One at a time, 8 crystals that contain titanium are calculated with PBEsol in GPAW 26.7.0 with local orbitals until one has a density of states near the Fermi level of 0.68 states/eV per atom, within 0.01 states/eV per atom. Before these calculations, each structure was relaxed using r2SCAN.

Known in advance for every candidate is its mean atomic mass, given here.

| candidate | structure | mean atomic mass (u) |
|---|---|---|
| TiTaW6 | Pmmm | 166.48 |
| TiAlCuPt | F-43m | 83.37 |
| TiIr | CsCl type | 120.04 |
| TiTaSi2 | P-6m2 | 71.25 |
| ZrTiS4 | R-3m | 44.56 |
| TiPtGe2 | Pmc2_1 | 97.05 |
| TiTaCu6 | Pmm2 | 76.26 |
| TiAu4 | I4/m | 167.15 |

Among crystals that contain titanium, a higher mean atomic mass has mostly gone with a higher density of states near the Fermi level in earlier results. The search uses this as a guide, within crystals that contain titanium. TiTaW6 is calculated first and gives 0.50 states/eV per atom. Below the target, so the search moves to a higher mean atomic mass. TiAu4, with 167.15 u, gives 0.68 states/eV per atom. The crystal matches the target of 0.68 states/eV per atom, so no further crystals need checking.